# Finding a crystal with a target band gap among films with (010) faces

The task is to find a band gap of 4.825 eV, within 0.080 eV, among 12 films with (010) faces. Candidates are calculated one at a time using r2SCAN+rVV10 in the unnamed plane-wave code. The table lists the mean nearest-neighbour distance for each candidate, taken from earlier calculations.

```
candidate         crystal structure                     film  mean nearest-neighbour distance (Å)
InAgS2(010)                  Pna2_1                    8.2 Å                                2.443
Th2SiGe(010)                 Pmc2_1                   17.6 Å                                2.880
KCSN(010)                      Pbcm                    6.6 Å                                1.683
Sn3PbO8(010)                   Cmmm                   10.4 Å                                2.034
MgZnO2(010)                  Pmc2_1                   16.8 Å                                1.937
TaVO5(010)                   P2_1/m                    7.5 Å                                1.761
PdS2(010)                      Pbca                   11.2 Å                                2.150
Al6CuAg(010)                      –  12 Å, Cu at the surface                                2.608
RuTeSe(010)                  Pmn2_1                   18.5 Å                                2.492
Al6CoNi3Ru2(010)               Cmmm                   12.5 Å                                2.448
MgZn2CdO4(010)                 Amm2                   12.0 Å                                1.938
MgVO3(010)                     Cmcm                   10.1 Å                                1.814
```

The choice is guided by earlier results for films with (010) faces: where the mean nearest-neighbour distance is larger, the band gap is mostly smaller.

The calculation for InAgS2(010), the first candidate, yields a band gap of 1.642 eV. Too low. The next choice is KCSN(010), whose mean nearest-neighbour distance of 1.683 Å is smaller, and its result is 4.804 eV. This is within the tolerance, so this crystal is the one sought.